**Finding the biaxial strain in the (0001) plane that gives Bi4Te3S3 (R3m) the wanted volume per atom**

This part concerns Bi4Te3S3 (R3m). Using MACE-MPA-0+D3(BJ) calculations in MACE 0.3.16, I search for the biaxial strain in the (0001) plane at which its volume per atom is 29.60 Å³, give or take 0.02 Å³. I can only run calculations at the following settings: -0.5, 0, +0.5 and +1 %.

I started at +1 %, which gives 29.75 Å³.

The value so far was too high. Since stretching a crystal usually gives it more volume, I moved to +0.5 %, on the side this points to, and obtained 29.66 Å³.

On a linear estimate through the last two runs, the target lies at about +0.17 %. I used 0 %, the nearest available, and obtained 29.56 Å³.

I found no setting that works. The target of 29.60 Å³ falls between the results for 0 % and +0.5 %, and there is no available setting between these two. Both results miss the tolerance. The closest is 0 %, at 29.56 Å³. Interpolating linearly, I estimate that the target would be reached at about +0.20 %.

The runs described in this report are summarised below in the order they were made.

\begin{tabular}{lr}
\hline
strain (\%) & volume per atom (Å³) \\
\hline
1 & 29.75 \\
0.5 & 29.66 \\
0 & 29.56 \\
\hline
\end{tabular}